AlAg (I4_1/amd): the thickness of a film with (001) faces at which a target work function is reached

The work function of AlAg (I4_1/amd) is to be brought to 4.41 eV, within 0.01 eV, by choice of the thickness of a film with (001) faces. Runs at several settings are calculated with WC in PySCF. The crystal structures had been relaxed with PBE before these calculations. The runs are restricted to 6.3, 8.4, 10.5 and 12.5 Å.

The search is started at 8.4 Å, where 4.49 eV results. Too high a value is found, but one run does not show the direction. A second run at 10.5 Å gives 4.52 eV. The last step went the wrong way, so 6.3 Å, on the other side, is tried next. It gives 4.41 eV. The target of 4.41 eV is reached within the tolerance. No further settings were tried.